We want the volume per atom of Zn2CdS3 (R3) to come to 21.126 Å³, give or take 0.050 Å³, and we look for the biaxial strain in the (0001) plane that does this. Each run is a PET-MAD-S 1.6 calculation in UPET. Our choice is restricted to -2, -1, 0, +1 and +2 %, because these are the only settings at which a run can be done.

We start at 0 % and obtain 21.409 Å³. The current value is too high, and since stretching a crystal usually gives it more volume, we choose -1 % for the next run. It yields 21.132 Å³. With this, we are within the tolerance of the target, and no further runs are needed.